Finding the pressure that gives Ba2ZrTaO6 (P4/mmm) a chosen mean nearest-neighbour distance

Which pressure gives Ba2ZrTaO6 (P4/mmm) a mean nearest-neighbour distance of 2.224 Å, within 0.001 Å? We answer this with PBE+rVV10L calculations in VASP. The answer has to come from a fixed set of settings, because runs are possible only at 0, 2.5, 5 and 7.5 GPa.

A first calculation at 5 GPa gives 2.214 Å.
So far the result is too low. We know that pressure usually brings the atoms closer together. This points us to 0 GPa, and the run there gives 2.234 Å.
We fit a straight line to the last two runs and read off about 2.5 GPa. The run at 2.5 GPa, nearest to that, gives 2.224 Å.
This result meets the target within the tolerance, and the search ends.